# Finding a crystal with a given mean nearest-neighbour distance among crystals of space group R3m

We seek a crystal among 11 crystals of space group R3m with a mean nearest-neighbour distance of 2.44 Å, within 0.01 Å. The mean nearest-neighbour distance is computed for one candidate at a time. The calculations use PBE+D4 in CP2K 2026.2. We already know the mean atomic mass of every candidate. The table lists these values.

```json
[
  {"candidate": "Al4TeSeS2", "mean atomic mass (u)": 47.33},
  {"candidate": "Mg4Zn3CdTe8", "mean atomic mass (u)": 89.16},
  {"candidate": "In4SbAsP2", "mean atomic mass (u)": 89.74},
  {"candidate": "In5As4P", "mean atomic mass (u)": 90.48},
  {"candidate": "Al2AsP", "mean atomic mass (u)": 39.96},
  {"candidate": "InSe", "mean atomic mass (u)": 96.90},
  {"candidate": "InS", "mean atomic mass (u)": 73.44},
  {"candidate": "BiS3", "mean atomic mass (u)": 76.29},
  {"candidate": "In2AsP", "mean atomic mass (u)": 83.88},
  {"candidate": "ZnCdTe2", "mean atomic mass (u)": 108.25},
  {"candidate": "Bi2Sb2Te3Se3", "mean atomic mass (u)": 128.12}
]
```

For crystals of space group R3m, mean atomic masses and mean nearest-neighbour distances mostly rise together in earlier results. So a higher mean atomic mass points to a larger mean nearest-neighbour distance. The choice follows this rule.

The first calculation is for Mg4Zn3CdTe8. It yields 2.70 Å.

The result lies above the target. So we move to a lower mean atomic mass. Al4TeSeS2, with 47.33 u, gives 2.44 Å.

2.44 Å is close enough to 2.44 Å. So Al4TeSeS2 is the answer, found after two runs.